**Picking a crystal by effective hole mass among crystals of space group R3m**

Among 13 crystals of space group R3m, I looked for one with an effective hole mass of 1.16 mₑ, give or take 0.08 mₑ. Each candidate was calculated separately with rSCAN in VASP 6.6.1.

From earlier calculations we already know the minimum direct gap of every candidate:

```
candidate	minimum direct gap (eV)
Al3InAs4	1.477
Al3InSb4	1.159
Tl3AsO3	2.239
Tl3AsS3	1.386
AlBiO3	1.312
BaSrTi2O6	2.411
AlGaO3	3.398
BaSrZr2O6	3.801
Al2GaInSb4	0.357
YAlO3	3.033
Cd5Se4S	1.002
Tl3AsSe3	0.983
Si3Ge7	0.820
```

Earlier results for crystals of space group R3m show that a larger minimum direct gap mostly goes with a larger effective hole mass, so that's a useful guide for picking the next candidate.

The first calculation is for Al2GaInSb4. It gives 0.11 mₑ.

Too low means going to a larger minimum direct gap. For Al3InAs4 (minimum direct gap 1.477 eV) the result is 0.25 mₑ.

That's below the target. Next is BaSrTi2O6, whose minimum direct gap is larger at 2.411 eV, and it gives 1.18 mₑ.

This one meets the target of 1.16 mₑ, so the search ends here after three runs.